### Finding the biaxial strain in the (001) plane that gives TaCuS3 (Pnma) a chosen band gap

Using PBEsol in VASP, we look for the biaxial strain in the (001) plane that brings the band gap of TaCuS3 (Pnma) to 0.336 eV, within 0.010 eV. Calculations are available at -1.2, 0, +1.2 and +2.4 % and at no other settings.

At +2.4 %, the first run gives a value of 0.459 eV. The first run was made at an extreme setting, and the result was above the target. This leaves settings on one side only. We therefore try 0 % next and obtain 0.329 eV. With this result close enough to 0.336 eV, the search ends after two runs. Between the runs, an interpolation gives about +0.13 % as the point where the value equals 0.336 eV exactly.